We look for the biaxial strain in the (001) plane that brings the density of Sc3In2N5 (I4/mmm) to 6.095 g/cm³, allowing a deviation of 0.006 g/cm³. The runs are r2SCAN+D3(BJ) calculations carried out in the unnamed code. Here the available settings are 0, +0.5, +1 and +1.5 %, and results exist for no others.

The first run, at +1 %, gives 6.059 g/cm³. As the value we have is too low, we use the fact that stretching a crystal usually lowers its density to decide where to go next. This points to 0 %, for which the calculation gives 6.136 g/cm³. Taking the last two runs as points on a straight line puts the target at roughly +0.53 %. Running at +0.5 %, as near to that as the settings allow, gives 6.097 g/cm³. The result agrees with 6.095 g/cm³ to within the tolerance, and no further runs are needed.